Among 8 crystals of space group Amm2 that contain oxygen, a crystal is sought whose effective electron mass is 0.40 mₑ ± 0.03 mₑ. Candidates are calculated one by one with LAK in VASP.

Values of band gap for the candidates, from earlier calculations:

| candidate | band gap (eV) |
|---|---|
| KYZr2O6 | 4.30 |
| Ba2TiSnO6 | 2.84 |
| KYSn2O6 | 2.49 |
| KYTi2O6 | 2.55 |
| SnPbSb2Cl2O4 | 2.51 |
| Li8SiGeO8 | 5.38 |
| SnPbBiSbCl2O4 | 2.66 |
| KYHf2O6 | 4.68 |

Rule from earlier results, limited to crystals of space group Amm2 that contain oxygen: a larger band gap mostly goes with a larger effective electron mass. This rule guides the choice.

Starting with KYTi2O6, the calculated effective electron mass is 1.06 mₑ. Too high. Next: KYSn2O6, with a smaller band gap (2.49 eV). Result: 0.26 mₑ. Too low. Next: SnPbSb2Cl2O4, with a larger band gap (2.51 eV). Result: 0.41 mₑ. With this result the crystal matches the target of 0.40 mₑ within the tolerance, and the search stops.